# Screening crystals of space group Pm for a prescribed band gap

We search 10 crystals of space group Pm for a band gap of 0.96 eV, allowing a tolerance of 0.09 eV. Each candidate is treated individually with ABINIT at the LDA level. The crystal structures were relaxed beforehand with r2SCAN. The mean atomic mass of each candidate, already known, is listed below.

| candidate | mean atomic mass (u) |
|---|---|
| AlIn3N4 | 53.43 |
| Al3GaP4 | 34.32 |
| Si3Ge2SnN8 | 32.88 |
| GaInSb2N4 | 60.51 |
| Si5SnN8 | 26.51 |
| GaIn3P4 | 67.26 |
| B4PN3 | 14.53 |
| Al2GaInN4 | 36.82 |
| AlGaIn2P4 | 56.28 |
| Al2GaInP4 | 45.30 |

Among crystals of space group Pm, previous calculations indicate that a higher mean atomic mass generally accompanies a smaller band gap, and the selection is made accordingly.

1. The first candidate is Si3Ge2SnN8, with a calculated band gap of 2.58 eV.
2. With the result too high, AlGaIn2P4 is selected for its higher mean atomic mass (56.28 u). Its calculated value is 0.97 eV.

With this result, the desired crystal has been found after two runs in total.